Calculations with PET-OMAD-S in UPET determine which strain along [100] under uniaxial stress brings the density of Y2ScAlGaN5 (Cm) to 5.51 g/cm³, within 0.01 g/cm³. The settings at which a run can be performed are -1.5, -0.75, 0, +0.75 and +1.5 %, and no intermediate values are available.

Starting point: 0 %, with a result of 5.53 g/cm³. So far the result is too high. It is known that stretching a crystal usually lowers its density. The next setting is therefore +1.5 %, and it yields 5.48 g/cm³. The last two runs define a straight line that meets the target at about +0.60 %. At +0.75 %, the nearest setting available, the result is 5.51 g/cm³. This meets the target of 5.51 g/cm³ within the tolerance, and the search is complete after three runs.